To find which of 15 crystals that contain silicon reaches a minimum direct gap of 3.0 eV within 0.2 eV, candidates are calculated in turn with rSCAN in GPAW 26.7.0. All crystals were first relaxed with PBE, and the calculations were then performed on the relaxed structures. The table below gives the known mean atomic mass of every candidate.

\begin{tabular}{lr}
\hline
candidate & mean atomic mass (u) \\
\hline
SiGe2PbO8 (C2) & 42 \\
ZrSi3Ge4 (P3m1) & 58 \\
MgGa2SiO6 (P-6m2) & 29 \\
Si5GeN8 (Cc) & 23 \\
Si5GeC4 (I-4) & 26 \\
Si7Sn (P-43m) & 39 \\
Si14GePb (P-42m) & 42 \\
SiC (zinc blende) & 20 \\
Zn2SiGeN4 (P2\_1) & 36 \\
Si2SnO6 (C2) & 30 \\
SiGe7 (P3m1) & 67 \\
TiSiC2 (R3m) & 25 \\
SiC (wurtzite) & 20 \\
HfSiC2 (R3m) & 58 \\
Si4Ge (C2/m) & 37 \\
\hline
\end{tabular}

In earlier results for crystals that contain silicon, candidates with a higher mean atomic mass have mostly had a smaller minimum direct gap. This is used here to narrow the choice.

We begin with Si2SnO6, for which the calculation gives 4.0 eV. To bring the value down toward the target, we move to a higher mean atomic mass with Si7Sn, whose mean atomic mass is 39 u. Its result is 0.4 eV. Since the last result is too low, Zn2SiGeN4 is chosen next for its lower mean atomic mass of 36 u. The calculation gives 3.0 eV. That value is close enough to the target of 3.0 eV, so this crystal is the one sought.